This search looks for the thickness of a hydrogen-capped film with (10-10) faces giving SiC (wurtzite) a minimum direct gap of 4.07 eV, with a tolerance of 0.02 eV. Each run is an HSE06@PBE calculation in GPAW. Before these calculations, all structures were relaxed with PBEsol. For reference, the available settings are 8, 10.7, 13.3 and 16 Å, and no others.

A first calculation at 13.3 Å comes out at 3.97 eV. The value is below the target. With only one point the direction is unknown, so we try 16 Å, which gives 3.92 eV. Moving that way took us away from the target. At 8 Å, on the other side, the result is 4.23 eV. Since the results at 8 Å and 13.3 Å bracket the target, we try 10.7 Å, which lies between them, and get 4.06 eV. That is within the tolerance of the target, so the search stops here after four runs.